### Finding the biaxial strain in the (010) plane that gives SnSiO4 (C2) the wanted density

Here we search for the biaxial strain in the (010) plane that gives SnSiO4 (C2) a density of 3.282 g/cm³, within 0.007 g/cm³. Each run is a calculation with LDA in VASP 6.6.1. One practical point before we go on: calculations can be done only at 0, +1, +2 and +3 %.

We start at +3 % and get 3.240 g/cm³. The value so far is too low. Since stretching a crystal usually lowers its density, the next run uses +2 %, and it gives 3.285 g/cm³.

We have hit the target of 3.282 g/cm³ closely enough, so no more runs are needed. In total the search took two runs. Between the runs, the value should pass 3.282 g/cm³ at about +2.07 %, if we interpolate.